Target: a mean nearest-neighbour distance of 2.345 Å for GaP (zinc blende), within 0.001 Å. Variable: pressure. Method: PBEsol in VASP. The set of possible settings is fixed. It consists of 0, 0.5, 1 and 1.5 GPa.

At 0 GPa, the first run gives 2.354 Å. Because pressure usually brings the atoms closer together and the current value is too high, the next setting to try is 0.5 GPa. This yields 2.349 Å. The last two runs define a straight line. It hits the target near 0.90 GPa. The run at 1 GPa, the nearest setting, gives 2.345 Å. That meets the tolerance, and the search stops after three runs.

For reference, all runs are shown below in order of execution.

```
pressure (GPa)	mean nearest-neighbour distance (Å)
0	2.354
0.5	2.349
1	2.345
```